# Identifying a crystal of specified formation energy among crystals that contain aluminium

Which of 10 crystals that contain aluminium has a formation energy of −0.3793 eV/atom, to within 0.0300 eV/atom? To answer this, candidates are calculated one after another with PET-OMat-S in UPET 0.3.1. The candidates and their mean nearest-neighbour distance, as known from earlier calculations, are given in the table below.

```
candidate    structure  mean nearest-neighbour distance (Å)
Y3Al2GaN6         P3m1                                2.025
AlGaBiP             P1                                2.496
Nb3AlCN3          Pmm2                                2.142
AlCoNiPt          Pmm2                                2.554
Al5As4P            R3m                                2.450
Al2RhOs        Heusler                                2.606
YSc2AlN4        I4/mmm                                2.157
Al4CoNi           R-3m                                2.443
Al2Ga4P3N3          Pm                                2.069
Al3InCo2Ni2       I4mm                                2.505
```

Since earlier results for crystals that contain aluminium show a higher formation energy mostly where the mean nearest-neighbour distance is larger, the candidates are chosen with this in view.

Nb3AlCN3 is calculated first. Its formation energy is −0.7911 eV/atom. The value is below the target. A larger mean nearest-neighbour distance is therefore sought, and Al4CoNi (2.443 Å) is calculated next, giving −0.3736 eV/atom. This result matches the target within the tolerance, so the crystal is the one being looked for. The search required two runs.